## Which share of C replaced by F gives ZrHfC2 (R-3m) the wanted density of states near the Fermi level

The question is at which share of C replaced by F the density of states near the Fermi level of ZrHfC2 (R-3m) reaches 0.252 states/eV per atom, within 0.010 states/eV per atom. I answered it with PBE calculations in SIESTA. The setup allows runs at 0, 7.14, 12.5 and 25 % and at no other settings.

Run one, at 7.14 %: 0.196 states/eV per atom. The value lies below the target. To learn which way to go, a second run was made at 0 %, giving 0.158 states/eV per atom.

Drawing a straight line through the last two results puts the target near 17.7 %. I ran the nearest setting, 12.5 %, and got 0.247 states/eV per atom. That is within the tolerance of the target, so the search ends here.